The question is which pressure brings the mean nearest-neighbour distance of Al2CoRu (Heusler) to 2.4986 Å, within 0.0040 Å. Each run uses PBE in VASP 6.6.1. The search is limited to runs at 0, 5, 10, 15 and 20 GPa.

The first run, at 0 GPa, gives 2.5409 Å. It is known that pressure usually brings the atoms closer together. With the current value too high, the next setting is 10 GPa, giving 2.5012 Å. The result lies within tolerance, and the search is complete after two runs.